Among 9 crystals of four elements, one with an effective electron mass of 0.142 mₑ, within 0.010 mₑ, is sought. Each candidate gets its own PBE calculation in SIESTA.

Earlier calculations give the band gap of every candidate:

\begin{tabular}{lr}
\hline
candidate & band gap (eV) \\
\hline
LiScAg2Cl6 (Fm-3m) & 1.8 \\
KLi2AuO2 (I4mm) & 2.6 \\
Mg2ZrSnO6 (Fm-3m) & 0.8 \\
ZrHfPb2O6 (I4/m) & 2.2 \\
AlGa3InN5 (Cm) & 1.3 \\
In2SiGeO7 (Cm) & 2.0 \\
Ca2ZrHfO6 (P4/mmm) & 3.3 \\
Mg8ZnCdO10 (P2/m) & 2.7 \\
Na2TaNbO6 (P4/m) & 1.8 \\
\hline
\end{tabular}

Guide for the choice: in earlier results for crystals of four elements, band gap and effective electron mass mostly rise together, a larger band gap with a larger effective electron mass. A first calculation for In2SiGeO7 gives 0.275 mₑ. The value lies above the target. A smaller band gap is called for, and LiScAg2Cl6, at 1.8 eV, gives 0.374 mₑ. Contrary to the rule of thumb, LiScAg2Cl6 moved away from the target, so the band gap is not all that matters. The search continues. Since the value is too high, AlGa3InN5 is tried next for its smaller band gap of 1.3 eV. It gives 0.146 mₑ. This is the crystal sought, and the search ends.